## Tuning the mean nearest-neighbour distance of ZrCo6Ge6 (P6/mmm) by biaxial strain in the (11-20) plane

At which biaxial strain in the (11-20) plane does the mean nearest-neighbour distance of ZrCo6Ge6 (P6/mmm) reach 2.4250 Å, within 0.0030 Å? We answered this with calculations using WC in SIESTA. Calculations are available only at -1.6, -0.8, 0, +0.8 and +1.6 %, so the answer is limited to these settings.

The first run, at 0 %, gives 2.4437 Å. Given that stretching a crystal usually moves its atoms apart, a value that is too high points toward -1.6 %, and the run there gave 2.4090 Å. The last two runs, joined by a straight line, suggest roughly -0.86 %, and the nearest setting we could use, -0.8 %, yields 2.4267 Å. The result falls within the tolerance, so no further runs are needed. In total the search took three runs.